The task is to find, among 9 crystals of space group P4mm, a crystal with a formation energy of -0.3487 eV/atom, within 0.0800 eV/atom. The formation energy is computed for one candidate after another, using SevenNet-l3i5 in SevenNet.

The table below gives the known mean atomic mass of every candidate.

| candidate | mean atomic mass (u) |
|---|---|
| AlGaCoPd | 65.5 |
| MnFeCo3Ni3 | 58.0 |
| BaPd2AsP | 91.2 |
| Sr2Cu2SeSF2 | 56.4 |
| NaNbBi2O6 | 63.0 |
| ZrTiSn2O6 | 47.3 |
| CdFeIrPb | 141.9 |
| PdRu2Si3 | 65.5 |
| Fe2Co3Pt3 | 109.2 |

We can use a trend found in earlier results for crystals of space group P4mm. In these crystals, the formation energy is mostly higher where the mean atomic mass is higher. That guides our choice.

A first calculation for NaNbBi2O6 yields a formation energy of -1.6795 eV/atom. This is too low. So we choose a crystal with a higher mean atomic mass: Fe2Co3Pt3, with 109.2 u. It gives -0.1396 eV/atom. Too high. Next comes BaPd2AsP, with a lower mean atomic mass of 91.2 u. It yields -0.8204 eV/atom. Step one is to fix the range. By the search rule and the results so far, the mean atomic mass of the wanted crystal lies between 91.2 u and 109.2 u. Step two is to compare the untried candidates with this range. No candidate falls within it. The closest result stays with Fe2Co3Pt3, at -0.1396 eV/atom.